A search over share of Pt replaced by Pd for a chosen longitudinal speed of sound of PtSi (Pnma)

Calculations with MACE-MPA-0 in MACE 0.3.16 were used to determine at which share of Pt replaced by Pd the longitudinal speed of sound of PtSi (Pnma) came to 4.78 km/s, within 0.03 km/s. Only the settings 0, 25, 50, 75 and 100 % were available for the runs.

At 25 %, the first run gave 4.91 km/s. The value was too high. Since one run alone did not show which way to go, a second run followed at 50 %, giving 5.04 km/s. Reversing the direction of the last step, a run at 0 % gave 4.80 km/s. Since this fell within the tolerance, the search stopped after three runs.